Here I looked for the isotropic strain that gives ZrSe2 (CdI2 type) a shortest interatomic distance of 2.630 Å, allowing a deviation of 0.002 Å. All runs used PBEsol in the unnamed code. Keep in mind that we can only run the calculations at -3, -2.5, -2, -1.5, -1, -0.5, 0, +0.5, +1, +1.5, +2 and +2.5 %, so the answer has to be one of those settings.

The first run, at 0 %, gives 2.655 Å. The current result is too high, and stretching the lattice lengthens the bonds. Putting those two together, the next setting to try was -2.5 %. It gave 2.629 Å. Since this is within the tolerance, the search is finished, with two runs in total.